Goal: among 11 crystals that contain aluminium, find one with a volume per atom of 10.40 Å³, within 0.60 Å³. Volume per atom is calculated one candidate at a time with PBE in VASP. The table lists the known mean atomic mass of each candidate.

\begin{tabular}{lrr}
\hline
candidate & structure & mean atomic mass (u) \\
\hline
Ba4AlSn3 & Pmm2 & 116.55 \\
AlGa2InP4 & P-42m & 50.64 \\
AlGa4BiN6 & P3m1 & 49.91 \\
LaAl3Co2 & Cmcm & 56.29 \\
YScAl2O6 & P3m1 & 28.38 \\
Al3InN4 & Cm & 31.47 \\
BaAlCdSi2 & P3m1 & 66.58 \\
AlGa3P4 & R3m & 45.01 \\
Cr3Al4C6 & R-3m & 25.84 \\
Al3In5N8 & Cm & 47.94 \\
AlCuAg & P3m1 & 66.13 \\
\hline
\end{tabular}

For crystals that contain aluminium, a higher mean atomic mass has mostly gone with a larger volume per atom in earlier results. That trend steers the selection.

Run 1, AlGa4BiN6: 12.85 Å³.

The result is above target, so AlGa3P4, with a lower mean atomic mass of 45.01 u, is next. It gives 20.85 Å³.

The result for AlGa3P4 moved away from the target, against the rule of thumb. Mean atomic mass is not all that counts. Result too high. Next candidate Cr3Al4C6, mean atomic mass 25.84 u, lower than before. Result 10.23 Å³.

This crystal meets the target within tolerance. The search stops here.